To find out which share of Se replaced by Te gives TiSnSe2S2 (single layer) a mean nearest-neighbour distance of 2.561 Å, within 0.003 Å, we carry out a series of PBE calculations in the unnamed code. Calculations are available only at the following settings: 0, 25, 50, 75 and 100 %.

We begin at 25 % and obtain 2.534 Å.

That falls short of the target. To learn which direction helps, we make a second run at 50 %, which gives 2.541 Å.

That moved in the right direction without reaching the target. A run further on, at 75 %, gives 2.563 Å.

This is within the tolerance, so the search ends here after three runs.